# Finding the biaxial strain in the (0001) plane that gives SnS2 (CdI2 type) a target density

The task is to find the biaxial strain in the (0001) plane at which SnS2 (CdI2 type) has a density of 4.62 g/cm³, to within 0.01 g/cm³. The calculations use PBEsol+D3 in GPAW. Only -0.8, 0, +0.8 and +1.6 % can be chosen as settings for a run.

At +1.6 %, the starting point, the result is 4.59 g/cm³.

The value so far is too low. Since stretching a crystal usually lowers its density, the next run uses 0 %, which gives 4.65 g/cm³.

A linear estimate from the last two runs puts the target near +0.80 %. We run at +0.8 %, the closest available setting, and get 4.62 g/cm³.

That is within the tolerance, and the search ends here.